## Matching a prescribed electron affinity within a set of sheets that contain chlorine

Which of 11 sheets that contain chlorine has an electron affinity of 2.75 eV, within 0.10 eV, is settled here by calculating the candidates one after another with rVV10 in the unnamed plane-wave code.

From earlier calculations, the band gap is available for every candidate. These values appear in the table that follows.

| candidate | form | band gap (eV) |
|---|---|---|
| MnZnCl4 | 2 layers | 1.7 |
| CoCl2 | 5 layers | 0.5 |
| CrClO | 3 layers | 0.8 |
| FeCl3 | 3 layers | 0.4 |
| MgCl2 | 3 layers | 5.4 |
| CaCl2O4 | single layer | 2.7 |
| TiGaCl6 | single layer | 0.3 |
| MnCl3 | 2 layers | 0.4 |
| MnNiBr2Cl2 | 2 layers | 0.2 |
| CrCl3 | 2 layers | 1.8 |
| CdNiCl4 | 2 layers | 1.4 |

For sheets that contain chlorine, earlier results indicate that a larger band gap usually comes with a smaller electron affinity. The search uses this as a guide.

For MnZnCl4, the first candidate, the electron affinity comes out as 4.74 eV. To bring the value down, the next candidate is MgCl2, whose band gap is larger at 5.4 eV. The result is 2.75 eV. Since the result is close enough to the target of 2.75 eV, this is the crystal sought, found after two runs.